### Finding the strain along [100] under uniaxial stress for a target transverse strain in WMoN2 (Pmm2)

The question is at which strain along [100] under uniaxial stress the transverse strain of WMoN2 (Pmm2) reaches -0.3 %, within 0.1 %. Calculations with PET-OMat-S in UPET 0.3.1 answer it. Runs can be carried out at -2, -1, +1 and +2 % and at no other settings.

At -2 %, the first run gives 0.5 %.

At this point the value is too high. The relevant fact is that a crystal that is stretched in one direction usually shrinks across it. This points to -1 % as the next setting. The run gives 0.3 %.

By a linear estimate, the target lies at about +2.0 %. We take the nearest available setting, +2 %. The result is -0.6 %.

A straight line through the last two runs reaches the target at about +1.0 %. The nearest available setting is +1 %. It gives -0.3 %.

This is within the tolerance of the target. The search stops here.